Which of the 11 crystals that contain selenium has a minimum direct gap of 0.688 eV, within 0.050 eV? We calculate the minimum direct gap of one candidate after another with PBE in Elk 10.4.9. The crystal structures had been relaxed beforehand with a different method, PBEsol. The table below gives the mean atomic mass of each candidate, which is already known.

| candidate | structure | mean atomic mass (u) |
|---|---|---|
| Cd3Te2Se | I-4m2 | 112 |
| TlBiTeSe | R3m | 155 |
| Li2HfPbSe4 | Pmm2 | 89 |
| Zn2SeS | P-4m2 | 60 |
| Pb2TeSe | P3m1 | 155 |
| Al2CuAgSe4 | I-4 | 68 |
| Cd3HgSe2S2 | Pmm2 | 95 |
| PbSe | P6_3/mmc | 143 |
| MgCdSeS | P3m1 | 62 |
| Cd2TeSe | Pmc2_1 | 108 |
| Zn2Cd4Se3S3 | P3m1 | 76 |

For crystals that contain selenium, earlier results indicate that the mean atomic mass and the minimum direct gap mostly move in opposite directions, with a higher mean atomic mass going with a smaller minimum direct gap. We let this guide the search. Al2CuAgSe4 is calculated first, and its minimum direct gap is 0.990 eV. The result is too high, so we pick Li2HfPbSe4, which has a higher mean atomic mass of 89 u. Its calculation gives 0.618 eV. On a straight line through the last two points, the target corresponds to a mean atomic mass of about 85 u. We therefore take Zn2Cd4Se3S3, whose mean atomic mass of 76 u is the closest left, and obtain 0.784 eV. After three runs, the search stops without finding the crystal it was meant to find. The rule behind the search and the values obtained so far place the wanted mean atomic mass between 76 u and 89 u, but no remaining candidate has a mean atomic mass in that range. Of the crystals computed, Li2HfPbSe4 came closest, with 0.618 eV.